# AlGa5N6 (R3): finding the strain along [0001] under uniaxial stress that gives a chosen minimum direct gap

At what strain along [0001] under uniaxial stress does the minimum direct gap of AlGa5N6 (R3) reach 2.138 eV, within 0.002 eV? Calculations with PBE in Quantum ESPRESSO answer this question. Calculations can be run only at the settings -1.6, -0.8, 0, +0.8 and +1.6 %.

The first run, at 0 %, gives 2.099 eV.

This is too low. One run does not show which way to go, so a second run follows at −0.8 %. It gives 2.134 eV.

A further step in the same direction is needed. The run at −1.6 % gives 2.139 eV.

This value is close enough to the target of 2.138 eV. No further run is needed.

An interpolation between the runs places the exact value of 2.138 eV near −1.440 %.